For MgSiO3 (R-3), the biaxial strain in the (0001) plane is sought at which the density equals 3.437 g/cm³ to within 0.020 g/cm³. The runs are done with rigid-ion Morse in LAMMPS. Runs are available only at -3, -1.5, 0, +1.5 and +3 %.

The search starts at 0 %, which gives 3.602 g/cm³.
So far the value was too high. The next setting, +3 %, lies on the side indicated by the fact that stretching a crystal usually lowers its density. Its result was 3.432 g/cm³.
This lies within the tolerance of the target, so the search ends.